Which of 14 crystals of space group C2/m has a maximum zone-centre phonon frequency without LO shift of 345.91 cm⁻¹, within 20.00 cm⁻¹? We calculate the maximum zone-centre phonon frequency without LO shift one candidate at a time with SevenNet-l3i5+D3(BJ) in SevenNet 0.13.0. Each candidate's mean atomic mass is already available, as shown below.

\begin{tabular}{lr}
\hline
candidate & mean atomic mass (u) \\
\hline
ZrSn3S8 & 58.65 \\
ScAlCu2O4 & 32.88 \\
Zr2HfSe6 & 92.75 \\
Sb4Te3Se3 & 110.68 \\
Sc4GeO8 & 29.27 \\
As2Te3 & 106.53 \\
Sb2Te2Se & 115.54 \\
YGaN2 & 46.66 \\
LaTaPb2O6 & 83.03 \\
MgTiO3 & 24.03 \\
LaMg2TaO6 & 46.45 \\
Na3Ag2Cl5 & 46.20 \\
CuBiCl4 & 69.05 \\
Sn3Se2S4 & 71.37 \\
\hline
\end{tabular}

Among crystals of space group C2/m, a higher mean atomic mass has mostly gone with a lower maximum zone-centre phonon frequency without LO shift in earlier results. We use this to pick candidates. The first candidate is ScAlCu2O4, with a maximum zone-centre phonon frequency without LO shift of 715.55 cm⁻¹. To bring the value down, the search moves to a higher mean atomic mass and takes Sn3Se2S4 (71.37 u), which gives 310.62 cm⁻¹. A linear estimate from the last two points suggests a mean atomic mass near 68.02 u. Of those left, CuBiCl4, at 69.05 u, comes closest and yields 233.03 cm⁻¹. For CuBiCl4, the value went the wrong way despite its mean atomic mass, which shows that other factors matter too. The search goes on. Since the value falls short, we try ZrSn3S8, whose mean atomic mass is lower at 58.65 u. It gives 333.11 cm⁻¹. This crystal is the one we were looking for, and the search ends here after four runs.